Selection from crystals of space group P4/mmm by maximum lasting d-shell moment

Candidates: 9 crystals of space group P4/mmm. Target: a maximum lasting d-shell moment of 3.0 μB, within 0.1 μB. Method PBEsol+DMFT, code w2dynamics, one candidate per run. The structures used here come from an earlier relaxation with PBEsol. The DMFT results are for the paramagnetic state at 600 K.

The maximum instantaneous d-shell moment of each candidate is known from previous calculations:

```
candidate,max. instantaneous moment of a d shell (μB)
ZnFe2Co4Si,2.7
FePt,2.8
TaNbFe6,1.9
MnFe6Ge,2.9
FePd3,3.1
Co2NiAg,1.8
FeCo2Pt,2.6
MnAg3,3.9
LuGa5Co,1.4
```

Trend from earlier results, limited to crystals of space group P4/mmm: larger maximum instantaneous d-shell moment, mostly larger maximum lasting d-shell moment. Candidates are picked accordingly.

First calculated: Co2NiAg, at 1.5 μB.

Too low. The next choice is FePt, whose maximum instantaneous d-shell moment is larger at 2.8 μB. It yields 2.5 μB.

From the last two points, a linear estimate points to a maximum instantaneous d-shell moment of roughly 3.3 μB. FePd3, with 3.1 μB, is the nearest candidate left. Its result is 3.0 μB.

This crystal meets the criterion, so no further candidates are checked.